At which pressure does the volume per atom of AlP (zinc blende) reach 20.85 Å³, within 0.09 Å³? r2SCAN calculations in the unnamed plane-wave code answer this. Calculations are available only at -2, -1, 0, 2.1, 3, 7, 15, 22.5, 30, 50, 75 and 100 GPa.

At 100 GPa, the starting point, the result is 13.03 Å³. So far the value is too low. It is known that pressure lowers the volume per atom. Accordingly 75 GPa is tried next and yields 13.94 Å³. The last step went the right way but not far enough, so 50 GPa is next. It gives 15.17 Å³. Since the last step fell short in the right direction, the search moves on to 30 GPa. The result is 16.57 Å³. Drawing a straight line through the last two runs puts the target near -31.14 GPa. The closest available setting is -2 GPa, which gives 21.04 Å³. By linear estimate from the last two runs, the target lies near -0.64 GPa. The run at -1 GPa, the closest setting available, gives 20.79 Å³. The result meets the target of 20.85 Å³ within the tolerance. The search is complete.